What biaxial strain in the (0001) plane gives Al3Ga5Se8 (P3m1) a volume per atom of 23.9 Å³, within 0.1 Å³? r2SCAN+D3(BJ) calculations in the unnamed code provide the answer. Calculations are available only at -2, -1, 0, +1 and +2 %.

A first run at 0 % yields 24.6 Å³.

-2 % comes next and gives 23.9 Å³. It was chosen because the value so far is too high and stretching a crystal usually gives it more volume.

That lies close enough to the target of 23.9 Å³, and the search stops here.